I want to find the pressure at which InSe (R3m) has a lattice parameter c of 24.639 Å, to within 0.070 Å. The runs use r2SCAN+D3(BJ) in VASP 6.6.1. Runs are possible only at the following settings: 0, 1.5, 3 and 4.5 GPa.

First run: at 0 GPa, the value is 25.292 Å. The value so far is too high. Since pressure usually shortens the lattice parameters, the next run moves to 3 GPa, which gives 24.203 Å. Linearly, the last two runs point to about 1.8 GPa. The run at 1.5 GPa, as close as the settings allow, gives 24.603 Å. With this result inside the tolerance, the search is complete after three runs.